Here is our question. Which of 10 crystals of 5 elements has a band gap of 2.777 eV, within 0.100 eV? We calculate the band gap for one candidate at a time, using AM05 in VASP. Before these calculations, the structures were relaxed. The method used for that step was PBE.

The table below lists the mean atomic mass of every candidate. These values are already known.

| candidate | structure | mean atomic mass (u) |
|---|---|---|
| Fe2Co6Ni6PdPt | I4mm | 69.9 |
| CsRbPtBr3Cl3 | R3m | 84.4 |
| LaMnTlMoO6 | F-43m | 59.0 |
| AlGa4Sb3AsP | P1 | 77.7 |
| ScAl2Ga2InN6 | Cm | 36.4 |
| ZrHfSiGeO8 | I-4 | 41.5 |
| Ba2ZrHfS3O3 | Cmmm | 68.9 |
| Ta4NbVC2N4 | P3m1 | 79.0 |
| LaMgTlMoO6 | F-43m | 56.0 |
| Li4AlGa2InO8 | C2 | 27.3 |

We can use earlier results for crystals of 5 elements. In these, a higher mean atomic mass usually comes with a smaller band gap. So the mean atomic mass helps us choose. Our first choice is LaMgTlMoO6. For it we obtain 1.153 eV. The target is higher than this. We move to a crystal with a lower mean atomic mass. That is ScAl2Ga2InN6, at 36.4 u. The result is 1.882 eV. The value lies below the target. The next candidate should have a lower mean atomic mass. Li4AlGa2InO8 has 27.3 u, and it gives 2.839 eV. This crystal fits. The search is over.